**Which of the crystals of space group P3m1 has the wanted elastic constant C12**

Which of 11 crystals of space group P3m1 has an elastic constant C12 of 33.6 GPa, within 0.7 GPa? The elastic constant C12 is calculated with Stillinger-Weber in LAMMPS, one candidate at a time.

Values of the volume per atom for all candidates, known from earlier calculations, are given here.

```
candidate     volume per atom (Å³)
Zn2Cd4Se3S3                 24.518
Cd4TeSe3                    29.164
Cd4Hg2TeSe5                 28.712
Zn2Cd2Te2SeS                27.309
Zn4Hg4Te5S3                 27.121
Zn5HgSe2S4                  21.674
Cd3Hg5S8                    25.022
Zn2Cd4SeS5                  23.395
Cd6TeSe5                    28.657
Zn6Te5Se                    27.383
ZnCd2S3                     22.990
```

For crystals of space group P3m1, previous results suggest a simple guide: where the volume per atom is larger, the elastic constant C12 is mostly lower. The candidates are picked with this in mind.

1. The first calculation, for Zn2Cd4Se3S3, gives an elastic constant C12 of 42.1 GPa.
2. The value is too high. A larger volume per atom should help, so Zn4Hg4Te5S3 (27.121 Å³) is next. Its result is 50.6 GPa.
3. The result for Zn4Hg4Te5S3 moved away from the target, against the rule of thumb, so the volume per atom is not all that counts. The search continues. Since the result lies above the target, we turn to a crystal with a larger volume per atom. This is Cd4TeSe3, at 29.164 Å³, and it gives 32.1 GPa.
4. The last two points, on a straight line, reach the target at a volume per atom near 28.998 Å³. The nearest candidate still untried is Cd4Hg2TeSe5 (28.712 Å³), which gives 33.7 GPa.

That is within the tolerance of the target, and this crystal is the one we wanted.